The question is which biaxial strain in the (001) plane gives CsRbLi4Cl6 (C2/m) a strain normal to the plane of -0.45 %, within 0.05 %. It was answered by calculations with SevenNet-l3i5 in SevenNet. Bear in mind that we can only look at -1, -0.5, +0.5 and +1 %, since those are the settings for which runs can be done here.

A first calculation at -1 % yields 0.46 %.

The value so far is too high. Since a crystal that is stretched in a plane usually gets thinner across it, the next setting to try is +0.5 %, which gives -0.22 %.

From the last two runs, a linear estimate places the target at about +1.01 %. At +1 %, the closest available setting, the result is -0.45 %.

That meets the target within the tolerance, which ends the search after three runs.

The runs described in this entry are summarised below, in the order in which they were run.

| strain (%) | normal strain (%) |
|---|---|
| -1 | 0.46 |
| 0.5 | -0.22 |
| 1 | -0.45 |